At which volume per atom does the pressure of La (bcc) come to -2.7 GPa, within 0.3 GPa? We answer this with LDA calculations in the unnamed code. Runs are available at 29.185, 30.512, 33.165, 33.174, 37.145, 38.318, 39.086 and 39.852 Å³ and at no other setting.

The first run, at 39.852 Å³, gives -4.5 GPa. With the value too low, the study turns to the side that the physics favours, because a smaller volume means a higher pressure. It runs 38.318 Å³ and obtains -3.6 GPa. The last two runs define a straight line that hits the target at about 36.784 Å³. We calculate at the nearest available setting, 37.145 Å³, which gives -2.8 GPa. This is within the tolerance, so the search ends.